Crystals of space group P3m1: screening by longitudinal speed of sound

The aim is to identify, among 11 crystals of space group P3m1, a crystal with a longitudinal speed of sound within 0.100 km/s of 5.645 km/s. The longitudinal speed of sound is obtained with PET-OMat-S in UPET 0.3.1 for a single candidate at a time.

Listed below is the volume per atom of each candidate, as found in earlier calculations.

| candidate | volume per atom (Å³) |
|---|---|
| MnCoRu2 | 12.274 |
| Mg2Hg4Te3S3 | 30.482 |
| TiTa3N2 | 13.227 |
| ZrWN | 14.035 |
| AlCuPt2 | 14.515 |
| Mg2ZnCdTe4 | 33.764 |
| CrW3CN3 | 9.907 |
| HfNbCrN3 | 10.508 |
| NiIrRu2 | 13.366 |
| CuAgPt | 15.038 |
| Co3NiCu8Ag4 | 13.209 |

Earlier results for crystals of space group P3m1 show that those with a larger volume per atom mostly have a lower longitudinal speed of sound. This guides the choice of candidates. AlCuPt2 is calculated first and gives 4.253 km/s. Being too low, this result points to a crystal with a smaller volume per atom. The choice falls on CrW3CN3 (9.907 Å³), which yields 6.436 km/s. A straight line through the preceding two results points to a volume per atom of about 11.577 Å³. The candidate nearest this value is MnCoRu2 (12.274 Å³), for which 6.480 km/s is obtained. The outcome for MnCoRu2 departs from what the volume per atom would suggest, moving away from the target. With this in mind, the search is continued. As the result exceeds the target, the next candidate should have a larger volume per atom. ZrWN, with 14.035 Å³, gives 5.476 km/s. According to a linear estimate, a volume per atom of approximately 13.739 Å³ should meet the target. The nearest of the remaining crystals is NiIrRu2, whose volume per atom is 13.366 Å³, and the calculation gives 5.633 km/s. For NiIrRu2 the result, 5.633 km/s, is within the required tolerance. The search is complete after five runs.